Problem: find the thickness of a film with (100) faces for which the calculated mean nearest-neighbour distance of MgZn2Te3 (Imm2) lies within 0.0006 Å of 2.6167 Å. Method: PBEsol, in the unnamed plane-wave code. Only the following settings are available for runs: 4.4, 6.5, 8.7 and 10.9 Å.

The first run, at 6.5 Å, gives 2.6153 Å. The value is below the target. With only one run we do not yet know the direction, so we try 8.7 Å and obtain 2.6169 Å. The value falls within the tolerance, so no further runs are needed. In all, the search took two runs.